# A crystal with a chosen change in volume per atom among antimony-doped crystals

Task: among 9 antimony-doped crystals, find one with a change in volume per atom of 1.601 %, within 0.100 %. Method: LDA. Program: VASP. One candidate per run.

Table: distance to the site's neighbours for each candidate, from earlier calculations.

| candidate | crystal structure | defect | mean distance to neighbours (Å) |
|---|---|---|---|
| SnSiO4 | Pc | Sb-doped, cell of 24 atoms | 1.916 |
| Si2GeO6 | C2 | Sb-doped, cell of 36 atoms | 1.962 |
| Si5Sn | C2/m | Sb-doped, cell of 36 atoms | 2.569 |
| AlGa4As3P2 | R3m | Sb-doped, cell of 30 atoms | 2.554 |
| Si5GeN8 | I-4 | Sb-doped, cell of 28 atoms | 2.092 |
| MgZnO2 | P-4m2 | Sb-doped, cell of 32 atoms | 2.162 |
| ZrSnO4 | Cmmm | Sb-doped, cell of 24 atoms | 2.083 |
| Si | I4_1/amd | Sb-doped, cell of 48 atoms | 2.752 |
| Si3GeSnC3 | P3m1 | Sb-doped, cell of 32 atoms | 2.684 |

The choice uses a trend seen before in antimony-doped crystals. Crystals of this kind with a larger distance to the site's neighbours mostly have a smaller change in volume per atom.

The search starts with Sb-doped Si3GeSnC3. Result: 0.734 %. The result is too low. Next is a crystal with a smaller distance to the site's neighbours: Sb-doped Si5Sn, with 2.569 Å. It gives -0.274 %. Sb-doped Si5Sn moved the value away from the target, against the rule of thumb. The distance to the site's neighbours alone does not decide the result. The search continues. With the result too low, I turned to Sb-doped MgZnO2, which has a smaller distance to the site's neighbours (2.162 Å), and obtained 3.855 %. Above the target. Next candidate: Sb-doped AlGa4As3P2, with a larger distance to the site's neighbours of 2.554 Å. Result: 1.667 %. The result is within the tolerance. This crystal is the answer. The search took four runs.